Calculations with HSE06@PBE in GPAW are used to find the strain along [0001] under uniaxial stress at which SrBi2O6 (P-31m) has a minimum direct gap of 2.80 eV, within 0.01 eV. The crystal structures were relaxed beforehand with a different method, PBEsol. Runs are available only at the following settings: -3, -1.5, 0, +1.5 and +3 %.

Starting at 0 %, the run returns 2.89 eV. This is too high, and one run does not show which way to go. A second run at +3 % gives 2.95 eV. From the last two runs, a linear estimate places the target at about −4.5 %. At −3 %, the nearest setting available, the result is 2.80 eV. That lies within the tolerance, which ends the search.